Aim: find the pressure at which TaNbP2 (P-6m2) has a mean nearest-neighbour distance of 2.507 Å, within 0.003 Å. Method: r2SCAN, run in the unnamed code. The choice is restricted to 0, 4, 8 and 16 GPa.

First run at 0 GPa: the result is 2.537 Å.

So far the result is too high. It is known that pressure usually brings the atoms closer together. The search therefore moves to 4 GPa, which gives 2.522 Å.

A straight line through the last two runs reaches the target at about 8.0 GPa. The nearest available setting, 8 GPa, gives 2.508 Å.

That is within the tolerance, so the search ends here.